The band gap of GaInP2 (Cm) depends on the pressure. Using r2SCAN in GPAW, we search for the setting that brings it to 1.68 eV, within 0.01 eV. Structural relaxation was carried out beforehand, with PBEsol. Only the settings 0, 0.5, 1, 1.5 and 2 GPa can be used in the calculations.

Starting at 0 GPa, the value comes out as 1.57 eV.
An extreme setting was tried first. Its result falls short of the target, which leaves settings on one side only. Next: 1 GPa, with 1.65 eV.
The last two runs suggest, by a linear estimate, a setting of about 1.38 GPa. The closest one available is 1.5 GPa, and it yields 1.68 eV.
This agrees with the target of 1.68 eV within the tolerance, which concludes the search after three runs.